## Finding the biaxial strain in the (010) plane that gives Ni2PdIrSi4 (Pm) a chosen density

The task: find the biaxial strain in the (010) plane at which the density of Ni2PdIrSi4 (Pm) comes to 8.05 g/cm³, within 0.01 g/cm³. The runs use PET-OMat-S in UPET 0.3.1. We may pick from -2, -1, 0, +1 and +2 %. No other setting can be run.

The search begins at 0 %, with a result of 8.08 g/cm³. Here the result is too high. It is known that stretching a crystal usually lowers its density. Following this, we try +2 %. It yields 8.03 g/cm³.

By a straight line through the last two points, the target lies at about +1.2 %. The run at +1 %, the nearest setting, gives 8.05 g/cm³. That is close enough to 8.05 g/cm³. The search stops after three runs.